### Which of the crystals that contain chlorine has the wanted band gap

The search covers 10 crystals that contain chlorine. Goal: a band gap of 3.4 eV, within 0.1 eV. Each candidate is run separately with PBE in GPAW 26.7.0. Candidates and their mean nearest-neighbour distance, from earlier calculations:

| candidate | mean nearest-neighbour distance (Å) |
|---|---|
| K4NaCl5 (C2/m) | 3.05 |
| PbClF (P4/nmm) | 2.75 |
| Mg4PCl5 (P-62m) | 2.51 |
| Rb2Au2I3Cl3 (Fmm2) | 2.74 |
| Cs2Au2Br3Cl3 (Fmm2) | 2.72 |
| K2HCl (R-3m) | 2.98 |
| Na3VAs2Cl2 (Fmm2) | 2.46 |
| Ag2ICl (R-3m) | 2.92 |
| CaMgNCl (I-4m2) | 2.28 |
| Mg2PCl (R3m) | 2.47 |

Earlier results for crystals that contain chlorine show that a larger mean nearest-neighbour distance mostly goes with a larger band gap. This guides the choice.

Starting with K4NaCl5 gives 5.0 eV.

To bring the value down, the next candidate has a smaller mean nearest-neighbour distance: PbClF (2.75 Å). It returns 3.4 eV.

PbClF meets the target with 3.4 eV, after two runs.